The aim was a volume per atom of 24.03 Å³ for NaBiS2 (R-3m), to within 0.03 Å³, by adjusting the biaxial strain in the (0001) plane. The calculations used PBEsol in VASP 6.6.1. It should be said that the calculations are restricted to 0, +0.75, +1.5 and +2.25 %.

At 0 %, the calculation gives 23.44 Å³. Because stretching a crystal usually gives it more volume, and the current value is too low, the appropriate next step is +0.75 %. The run there gives 23.64 Å³. Linearly, the target would be reached at about +2.21 %. The nearest setting available is +2.25 %, and it yields 24.02 Å³. The result is within the tolerance, which ends the search after three runs.